Among 14 crystals of space group I-4, a crystal with a volume per atom of 11.829 Å³, to within 0.600 Å³, was sought. Candidates were calculated one after another with r2SCAN, using the unnamed code.

The table below gives the known mean atomic mass of each candidate.

```
candidate   mean atomic mass (u)
CuAu2PS4                   77.09
Mg2VGaP4                   36.65
LiAgB2Se4                  56.54
In2AgAuS4                  82.84
MgCu2SnS4                  49.79
AlIn2SbN4                  54.30
GaInAu2S4                  88.34
GaCu2BSe4                  65.44
SrCdSn2P4                  70.17
LiAgB2S4                   33.08
LiH2N                       5.74
Ga4SiGeS2                  55.47
SrHfTiPbO6                 61.72
ZnAu2GeTe4                130.29
```

Among crystals of space group I-4, a higher mean atomic mass had been found mostly to go with a larger volume per atom in earlier results. The search made use of this trend.

MgCu2SnS4 was calculated first, and its volume per atom was found to be 20.601 Å³. As the value exceeded the target, the next candidate was LiH2N, whose mean atomic mass was lower at 5.74 u. The result was 7.822 Å³. A linear estimate based on the last two results gave a mean atomic mass of about 19.55 u. The candidate LiAgB2S4, with 33.08 u, was closest and resulted in 15.523 Å³. The search, which comprised three runs in total, did not produce the wanted crystal. Its guiding rule and the results obtained up to that point required a mean atomic mass from 5.74 u to 33.08 u, and no remaining candidate met this condition. The nearest result, 15.523 Å³, belonged to LiAgB2S4.